## Band gap among crystals that contain bismuth

Here the target is a band gap of 1.4 eV, within 0.1 eV. There are 13 crystals that contain bismuth to choose from. We work through them one at a time with PBEsol in ABINIT.

We start from known values. Earlier calculations give the volume per atom listed here for each candidate.

| candidate | structure | volume per atom (Å³) |
|---|---|---|
| InBiS3 | R3c | 24.5 |
| NbBiO4 | I4_1/amd | 15.6 |
| CaPb2Bi2 | P-3m1 | 34.8 |
| LuBi2BrO4 | P4/mmm | 16.7 |
| BaIr2Bi2 | I4/mmm | 25.6 |
| Na2NbBiO6 | R3 | 12.5 |
| Cs2AgBiCl6 | Fm-3m | 30.5 |
| NaTi2BiO6 | R3 | 11.6 |
| GeBi2Te4 | I-4m2 | 32.4 |
| GaBiAsP | Pmm2 | 27.1 |
| YPdBi | half-Heusler | 24.3 |
| KSrHfBiO6 | F-43m | 14.1 |
| NaTiSnBiO6 | R3 | 12.2 |

Earlier work on crystals that contain bismuth helps here. In those crystals, the band gap mostly falls as the volume per atom rises. So we pick candidates accordingly.

We begin with BaIr2Bi2. It gives 0.0 eV.

That is too low. So we pick a crystal with a smaller volume per atom: KSrHfBiO6, whose volume per atom is 14.1 Å³. It gives 1.5 eV.

This is the crystal we were looking for.